Target: a volume per atom of 20.113 Å³ for PdSe2 (Pa-3), within 0.008 Å³. Parameter: strain along [001] under uniaxial stress. Method: rev-vdW-DF2 in VASP. Calculations are available only at the following settings: -2.4, -1.2, 0, +1.2 and +2.4 %.

A first calculation at +1.2 % yields 20.157 Å³. The current result is too high. Since stretching a crystal usually gives it more volume, the next run uses 0 %, on the side this indicates. It gives 20.116 Å³. This meets the target of 20.113 Å³ within the tolerance, and the search stops here.